Finding the biaxial strain in the (0001) plane that gives TiSnSe2S2 (P3m1) a chosen density

This section looks for the biaxial strain in the (0001) plane at which TiSnSe2S2 (P3m1) has a density of 5.11 g/cm³. A deviation of 0.01 g/cm³ is allowed. The calculations use PBE+D3(BJ) in GPAW. We were limited to runs at -3, -2, -1 and 0 %.

I started at 0 %. This gives 4.90 g/cm³. So far the result is too low. Since stretching a crystal usually lowers its density, the next setting should be -2 %. The run with -2 % gives 5.03 g/cm³. Following a straight line through the last two points, the target lies near -3.2 %. The next run is therefore at -3 %. It gives 5.11 g/cm³. This result is within the tolerance of the target. The search ends here.